The aim is to find, among 10 crystals of space group Cmmm, one with a density of states near the Fermi level of 0.463 states/eV per atom to within 0.020 states/eV per atom. Candidates are calculated one after another using PBE in PySCF. Before these calculations, all structures had been relaxed using PBEsol. Known values of the mean atomic mass for all candidates appear in the table below.

| candidate | mean atomic mass (u) |
|---|---|
| TaW | 182.4 |
| WMoSi4 | 65.4 |
| InAg3 | 109.6 |
| Al3Ag | 47.2 |
| TaW3 | 183.1 |
| NbW | 138.4 |
| WMo | 139.9 |
| TaMo | 138.4 |
| TaMo3 | 117.2 |
| NbW3 | 161.1 |

Among crystals of space group Cmmm, a higher mean atomic mass has mostly gone with a higher density of states near the Fermi level in earlier results. The choice of candidate follows this.

For the first candidate, NbW, the density of states near the Fermi level comes out as 0.590 states/eV per atom. A lower mean atomic mass is needed after this high result, and InAg3, at 109.6 u, is calculated next, giving 0.267 states/eV per atom. A straight line through the last two results places the target at a mean atomic mass of about 127.1 u. Of the remaining candidates, TaMo3 comes closest (117.2 u), and it gives 0.469 states/eV per atom. Since its value falls within the tolerance, this crystal is the one sought.